The task is to find the strain along [110] under uniaxial stress at which the transverse strain of ZrCu (CsCl type) reaches 0.391 %, within 0.040 %. We answer it with PBEsol calculations in GPAW. Here the available settings are -1, -0.5, +0.5 and +1 %, and results exist for no others.

The search opens with a run at +1 %, which gives -0.416 %. We know that a crystal that is stretched in one direction usually shrinks across it. With the value so far too low, this tells us to continue with -0.5 %, and that run yields 0.204 %.

Taking the last two runs as points on a straight line puts the target at roughly -0.95 %. Running at -1 %, as near to that as the settings allow, gives 0.408 %. This meets the target of 0.391 % within the tolerance, which ends the search.